# Finding a crystal with a set elastic constant C12 among crystals of space group Fm-3m

For 9 crystals of space group Fm-3m, PBE calculations in VASP determine the elastic constant C12 one crystal at a time until one matches 25.1 GPa within 3.0 GPa. From earlier calculations, the mean nearest-neighbour distance of every candidate is known:

| candidate | mean nearest-neighbour distance (Å) |
|---|---|
| K2NaCrF6 | 2.1746 |
| Rb2CrHgF6 | 2.2594 |
| HfNiF6 | 2.0048 |
| K2LiAlF6 | 2.0711 |
| Cs2NaInF6 | 2.3701 |
| Sr2HfPbO6 | 2.2487 |
| K2WCl6 | 2.6381 |
| BaNb2PbO6 | 2.2200 |
| Cs2NaBiF6 | 2.5017 |

Earlier results for crystals of space group Fm-3m show that those with a larger mean nearest-neighbour distance mostly have a lower elastic constant C12. This guides the choice among the candidates. The search begins with BaNb2PbO6, which gives 106.1 GPa. Since the value is too high, we move to a larger mean nearest-neighbour distance and calculate K2WCl6 (2.6381 Å), which yields 9.9 GPa. From a straight line through the last two points, the target lies at a mean nearest-neighbour distance near 2.5720 Å. The nearest remaining crystal, Cs2NaBiF6 at 2.5017 Å, returns 19.7 GPa. The last two results, joined by a straight line, point to a mean nearest-neighbour distance of about 2.4265 Å. Of the candidates left, Cs2NaInF6 lies closest with 2.3701 Å. It gives 23.2 GPa. This crystal reaches the target of 25.1 GPa within the tolerance, and the search stops.